Matching a required density within crystals of two elements

Candidates are taken from 15 crystals of two elements and calculated one by one with VASP at the PBE level, until one has a density within 0.300 g/cm³ of 5.637 g/cm³.

The candidates and their known mean atomic mass:

```
candidate             mean atomic mass (u)
Be3Hg (Cu3Au type)                    56.9
In2As3 (Pm-3m)                        90.9
Cu3O (Fm-3m)                          51.7
NaTi (Cmmm)                           35.4
MoSi2 (P1)                            50.7
Be5H (P-62m)                           7.7
B3Br (R-3)                            28.1
HfO2 (P1)                             70.2
Al2P3 (R-3m)                          29.4
SrRe2 (cubic Laves)                  153.3
SrHg (CsCl type)                     144.1
Ga3W (P6_3/mmc)                       98.3
Mg3S2 (P-3m1)                         27.4
Pb2As (antifluorite)                 163.1
InAg2 (P6/mmm)                       110.2
```

For crystals of two elements, earlier results indicate that the density is mostly higher where the mean atomic mass is higher. Candidates are selected accordingly. Candidate 1: Be3Hg, result 8.090 g/cm³. The result exceeds the target. The next choice, B3Br, has a lower mean atomic mass of 28.1 u and gives 2.879 g/cm³. Fitting a straight line to the last two points gives a mean atomic mass of about 43.3 u. MoSi2, at 50.7 u, is the nearest match left. It yields 5.823 g/cm³. This is the crystal being searched for, and the search ends.